## Finding a crystal with a chosen volume per atom among crystals of two elements

Which of 10 crystals of two elements has a volume per atom of 28.65 Å³, within 0.60 Å³? The volume per atom is calculated for one candidate at a time with PBE in the unnamed plane-wave code. Already available for all candidates is the mean atomic mass, listed here:

```
candidate           mean atomic mass (u)
ZrS2 (Imma)                           52
Sc2I (cubic Laves)                    72
YB (CsCl type)                        50
CuSb3 (Cu3Au type)                   107
CsSe (Fd-3m)                         106
In4Ru (P6/mmm)                       112
TaH5 (R3m)                            31
VI (CsCl type)                        89
Hg2Ge3 (Pm-3m)                       124
CaB3 (Immm)                           18
```

For crystals of two elements, earlier results suggest that the volume per atom is mostly larger where the mean atomic mass is higher. The choice of candidates follows this trend.

First, TaH5 is calculated. Its volume per atom is 7.50 Å³. The value falls short of the target. Next is Hg2Ge3, which has a higher mean atomic mass (124 u), and it gives 29.12 Å³. This is the crystal the search was looking for, found after two runs.